**Search over biaxial strain in the (001) plane for the mean nearest-neighbour distance of Ge11Sn5 (Pm)**

Target: a mean nearest-neighbour distance of 2.520 Å for Ge11Sn5 (Pm), to within 0.001 Å. Variable: biaxial strain in the (001) plane. Calculations: r2SCAN, GPAW. Calculations are available only at -0.8, 0, +0.8 and +1.6 %.

Run 1: +0.8 %, result 2.527 Å. The result is too high. The next setting, 0 %, was taken on the side indicated by the fact that stretching a crystal usually moves its atoms apart. It gave 2.520 Å. This is within the tolerance of the target, and the search ends.